We look among 10 crystals that contain indium for one whose mean nearest-neighbour distance is 2.4874 Å, to within 0.0200 Å. Each candidate is calculated separately with PBEsol in VASP. Each candidate with its mean atomic mass, which we already have:

<table>
<tr><th>candidate</th><th>mean atomic mass (u)</th></tr>
<tr><td>Ta7In (Im-3m)</td><td>173</td></tr>
<tr><td>Y3Sc2InN6 (Pm)</td><td>46</td></tr>
<tr><td>In6Sn (C2/m)</td><td>115</td></tr>
<tr><td>Rb2GaInSe4 (I-42m)</td><td>84</td></tr>
<tr><td>AlIn2AsP2 (P3m1)</td><td>66</td></tr>
<tr><td>AlGa4In3As8 (R3m)</td><td>78</td></tr>
<tr><td>GaIn4Sb3As2 (Imm2)</td><td>104</td></tr>
<tr><td>AlGa2InS6 (R3)</td><td>47</td></tr>
<tr><td>ScInN2 (R3m)</td><td>47</td></tr>
<tr><td>InAs (Cmcm)</td><td>95</td></tr>
</table>

Among crystals that contain indium, a higher mean atomic mass has mostly gone with a larger mean nearest-neighbour distance in earlier results, so the search uses that.

1. First candidate: Ta7In. Its mean nearest-neighbour distance comes out at 2.8550 Å.
2. Since that is too high, we pick a crystal with a lower mean atomic mass, namely In6Sn at 115 u. It gives 3.1973 Å.
3. The result for In6Sn moved away from the target, against the rule of thumb. So the mean atomic mass is not all that counts. The search goes on. Since that is too high, we pick a crystal with a lower mean atomic mass, namely Y3Sc2InN6 at 46 u. It gives 2.2897 Å.
4. Linear estimate from the last two results: a mean atomic mass of about 61 u. The closest remaining candidate is AlIn2AsP2 (66 u). Result: 2.4903 Å.

So this is the crystal we were looking for.